Screening crystals with the rock-salt structure for a target shear modulus

There are 15 crystals with the rock-salt structure. We need one with a shear modulus of 59.91 GPa within 5.00 GPa. Each candidate is run separately with rev-vdW-DF2 in CP2K 2026.2. Earlier runs already give the mean nearest-neighbour distance for all candidates. See the table.

```
candidate,mean nearest-neighbour distance (Å)
CsF,3.02
YSb,3.10
CaTe,3.18
PbTe,3.30
RbH,2.99
CaO,2.41
CdO,2.38
SrO,2.60
BaTe,3.52
YAs,2.91
SrTe,3.34
YP,2.83
InSe,2.96
NbN,2.21
TaC,2.22
```

Earlier results for crystals with the rock-salt structure show that a larger mean nearest-neighbour distance mostly goes with a lower shear modulus. This guides the choice. The first run is on CaTe. It gives 25.58 GPa. The value falls short. A crystal with a smaller mean nearest-neighbour distance should help. YAs, at 2.91 Å, gives 54.15 GPa. Linear estimate from the last two results: mean nearest-neighbour distance near 2.86 Å. Closest remaining candidate: YP, at 2.83 Å. Result: 63.20 GPa. That matches the target of 59.91 GPa. This is the crystal sought.